So here's the problem: of 14 crystals that contain beryllium, which one has an effective hole mass of 0.27 mₑ, to within 0.01 mₑ? We'll compute the effective hole mass one candidate at a time, with r2SCAN in VASP. Each candidate's band gap is already known from earlier calculations, and the table shows them.

```
candidate        structure  band gap (eV)
MgBe3Se4             P-43m            3.2
Be2GeSnAs4             I-4            0.9
Mg2BeCd2HgTe6           Pm            1.5
Be2SiGeAsP3             P1            1.0
Zn3BeSe4               R3m            2.3
Mg3Zn2Be3S8           C2/m            1.4
Be2Cd3Se4S           I-4m2            1.5
ZnBe2Cd2Te5            R3m            1.7
MgBe3Ge4P8              C2            1.3
Be2SiGeAs2P2            P1            0.9
Zn2BeCdTe2Se2         Cmm2            1.7
Mg3BeSe4             P-43m            3.4
MgBeCd2S4             P3m1            2.2
BeSe           zinc blende            3.1
```

Earlier results for crystals that contain beryllium show that those with a larger band gap mostly have a larger effective hole mass. That gives us a way to choose the next candidate.

1. We start with Zn3BeSe4, and its effective hole mass comes out at 0.33 mₑ.
2. Too high. We go to a smaller band gap and take MgBeCd2S4, whose band gap is 2.2 eV. That gives 0.57 mₑ.
3. The rule of thumb doesn't hold for MgBeCd2S4: the result got further from the target, so other things matter besides the band gap. Since that's too high, we look for a smaller band gap. For Be2GeSnAs4 the band gap is 0.9 eV, and the result is 0.18 mₑ.
4. If we draw a straight line through the last two points, the target sits at a band gap near 1.2 eV. The closest remaining candidate is MgBe3Ge4P8, at 1.3 eV, which gives 0.31 mₑ.
5. The result is above the target, so we pick a crystal with a smaller band gap, namely Be2SiGeAsP3 at 1.0 eV, and get 0.27 mₑ.

So this crystal is the match, and the search ends after five runs.